Among 14 crystals that contain tantalum, one was sought with a bulk modulus of 207.6 GPa, within 7.0 GPa. The r2SCAN calculations, run in the unnamed plane-wave code, took one candidate at a time.

Below are the candidates together with their volume per atom, as found in earlier calculations.

```
candidate	volume per atom (Å³)
TaAl3 (I4/mmm)	15.6
TaAgO3 (Fd-3m)	14.1
TaCuW2 (P4mm)	15.4
TaAl10W (P312)	15.5
TaAlPt2 (P4/mmm)	15.2
TaBO4 (I4_1/amd)	8.8
TaO2 (Pa-3)	10.7
TaNbO5 (Pmc2_1)	17.3
HfTaNb2C4 (P4/mmm)	11.5
Ta2SiC (P4/mmm)	14.0
TaW2Mo (P4/mmm)	16.3
TiTaAlRh (P4mm)	15.8
TaAlNiCu (P4mm)	13.3
TaNb (P4/mmm)	18.0
```

The choice of candidates drew on a pattern seen earlier in crystals that contain tantalum: where the volume per atom was larger, the bulk modulus was mostly lower.

1. TaAgO3 was calculated first. Its bulk modulus came to 142.9 GPa.
2. Since the value was below the target, HfTaNb2C4 was tried next, with a smaller volume per atom of 11.5 Å³. The result was 302.6 GPa.
3. The last two points, on a straight line, placed the target at a volume per atom of about 13.0 Å³. Among those left, TaAlNiCu with 13.3 Å³ came closest. Its result was 182.2 GPa.

The search ended without a match. Judging by the results so far and the rule that had guided the search, the crystal we wanted should have had a volume per atom between 11.5 Å³ and 13.3 Å³, yet none of the untried candidates fell in that range. The closest result, after three runs, was that of TaAlNiCu, at 182.2 GPa.